Shear strain between [100] and [001] and the maximum zone-centre phonon frequency without LO shift of SnSiO4 (Cmmm)

The question addressed here is at which shear strain between [100] and [001] the maximum zone-centre phonon frequency without LO shift of SnSiO4 (Cmmm) comes to 793.24 cm⁻¹ within 1.00 cm⁻¹. Calculations with CHGNet 0.3.0 in the chgnet package provide the answer. Calculations are available only at the settings 0, +1.8, +3.6 and +5.4 %.

At +1.8 %, the initial run gives 800.96 cm⁻¹. As the value exceeds the target and the direction of change is not yet known, a further run at +5.4 % is made. It yields 815.57 cm⁻¹. Following a straight line through the two latest results leads to about -0.1 %. The nearest setting, 0 %, produces 793.71 cm⁻¹. This is within the tolerance, and the search ends after three runs.